Goal: a minimum direct gap of 0.556 eV for GeSnO4 (Pmn2_1), within 0.020 eV, by adjusting the biaxial strain in the (010) plane. All runs use PBE in VASP 6.6.1. The workflow only runs at a fixed set of settings, so I can choose among -1, 0, +1 and +2 % and no other values.

I start at 0 %, which gives 0.672 eV. Too high so far. I need a second point to see the direction, and the run at +2 % gives 0.470 eV. A linear estimate from the last two runs puts the target near +1.1 %, so I run at +1 %, the closest setting available. It gives 0.554 eV. The search is complete after three runs, as the result falls within the tolerance.